Finding the biaxial strain in the (10-10) plane that gives a target volume per atom for MgZn2O3 (P3m1)

Question: at what biaxial strain in the (10-10) plane does the volume per atom of MgZn2O3 (P3m1) reach 11.982 Å³, within 0.030 Å³? I answered this with PBE calculations in VASP. The setting can only take the values -4.5, -3, -1.5 and 0 %.

First run, at -4.5 %: 11.779 Å³.

Current result: too low. Stretching a crystal usually gives it more volume, so the correction points one way, and -1.5 % is the next run. It gives 12.145 Å³.

A straight-line estimate through the last two runs gives about -2.8 %. Running the nearest setting, -3 %, yields 11.963 Å³.

That is within the tolerance of the target, so the search stops here after three runs.